## Finding the strain along [11-20] under uniaxial stress that gives Mg5Zn2O7 (R-3m) a chosen band gap

For Mg5Zn2O7 (R-3m), we look for the strain along [11-20] under uniaxial stress that gives a band gap of 2.86 eV, to within 0.01 eV. Each run is a PBE calculation in CP2K. We did not relax the structures with the same method: that step had already been done with PBEsol. Only the settings 0, +1.5, +3 and +4.5 % are open to calculation, and no values in between can be tried.

At 0 %, the starting point, the result is 3.02 eV. An extreme setting was used first, and it produced a value above what we want. The search can only go one way from there. The next run, with +1.5 %, gives 2.94 eV. The last two points, joined by a straight line, reach the target at about +3.0 %. At +3 %, the nearest setting, the result is 2.86 eV. That is close enough to the target of 2.86 eV, so we stop.